For Si (P6_3/mmc), the pressure is varied until the minimum direct gap reaches 1.11 eV, within 0.01 eV. Each value comes from PBE in Elk. The geometries used here were relaxed with PBEsol in a separate step. The calculations can be run at 0, 2, 4 and 8 GPa and at no other settings.

A first run at 0 GPa yields 1.05 eV. Since the first run already sat at the end of the range and fell short of the target, only settings on one side are left. Next is 4 GPa: 1.16 eV.

From a linear estimate the target lies at about 2.2 GPa. Running at the nearest setting, 2 GPa, yields 1.10 eV. This matches the target of 1.11 eV within tolerance. The search stops after three runs.

The runs discussed on this page are summarised in the table below, in the order they were made.

```
pressure (GPa)  minimum direct gap (eV)
0                                  1.05
4                                  1.16
2                                  1.10
```